### Crystals of space group Cmc2_1: selection by volume per atom

The volume per atom of 13 crystals of space group Cmc2_1 is calculated one by one with PBE+D3(BJ) (VASP 6.6.1) until one reaches 8.411 Å³ within 0.800 Å³. Table of candidates with mean atomic mass, known in advance:

| candidate | mean atomic mass (u) |
|---|---|
| MoTeC | 79 |
| SiP | 30 |
| H2O | 6 |
| In2Te5 | 124 |
| BrF3 | 34 |
| HfGeTe4 | 127 |
| ZrGeTe4 | 112 |
| WTeC | 108 |
| AlHO2 | 15 |
| ZrTiTe4 | 108 |
| HfSiTe4 | 119 |
| Al3BN4 | 18 |
| SnO | 67 |

Previous results for crystals of space group Cmc2_1: higher mean atomic mass, mostly larger volume per atom. Used to order the candidates.

First candidate: HfSiTe4. Volume per atom: 27.414 Å³. Too high, so the search moves to a lower mean atomic mass. AlHO2, with 15 u, gives 7.966 Å³. This crystal fits. No further candidates checked.